The target is a density of 6.922 g/cm³ for Ba3ZrSn2O9 (P4/mmm), within 0.020 g/cm³. The setting to vary is the pressure. Each run uses rigid-ion Morse in LAMMPS 22 Jul 2025. We can run the calculation at 0, 2, 4, 6 and 8 GPa, and at no other setting.

The first run is at 0 GPa. It gives 6.846 g/cm³. The value so far is too low. We know that pressure raises the density. The next setting is therefore 2 GPa. It gives 6.928 g/cm³. This is close enough. The search is complete after two runs.